This search looks for the share of I replaced by Br at which the volume per atom of CsI (rock salt) comes to 53.84 Å³, within 0.50 Å³, using PBEsol in GPAW 26.7.0. Our setup supports runs at 0, 25, 50, 75 and 100 % only.

A first run at 100 % returns 46.68 Å³. An extreme setting gives the first value, and that value is too low. The search therefore continues on the one remaining side with 75 %, which returns 49.32 Å³. A straight line through the last two runs reaches the target at about 32 %. The nearest available setting is 25 %, which gives 53.86 Å³. The target of 53.84 Å³ is met within the tolerance, so no further run is needed.

All runs described above appear in the table below, in the order in which they ran.

| share replaced (%) | volume per atom (Å³) |
|---|---|
| 100 | 46.68 |
| 75 | 49.32 |
| 25 | 53.86 |